We want to know at which strain along [111] under uniaxial stress the volume per atom of CsMgF3 (cubic perovskite) comes to 14.743 Å³, give or take 0.030 Å³. The calculations were done with PBEsol in GPAW. Keep in mind that we can run it at -3, -1.5, 0, +1.5 and +3 %, and at no other setting.

The first run was at 0 %, with a result of 14.620 Å³. Up to now the value is too low. It is known that stretching a crystal usually gives it more volume. Following that, the search moves on to +1.5 %, where the result is 14.750 Å³. With 14.750 Å³ at +1.5 %, the target is met. In all, this took two runs.